### Biaxial strain in the (111) plane as a handle on the volume per atom of Cu3Pd (Cu3Au type)

The question here is which biaxial strain in the (111) plane brings the volume per atom of Cu3Pd (Cu3Au type) to 12.60 Å³, with a tolerance of 0.02 Å³. The runs were done with r2SCAN in VASP. Runs are possible only at the following settings: -1, 0, +1 and +2 %.

Starting at 0 %, we get 12.44 Å³. The current result is too low. We know that stretching a crystal usually gives it more volume, so we move to +2 %, and the value there is 12.73 Å³. A linear estimate from the last two runs puts the target near +1.1 %. We run at +1 %, the closest setting available, and get 12.59 Å³. This result is close enough to 12.60 Å³, so we stop here.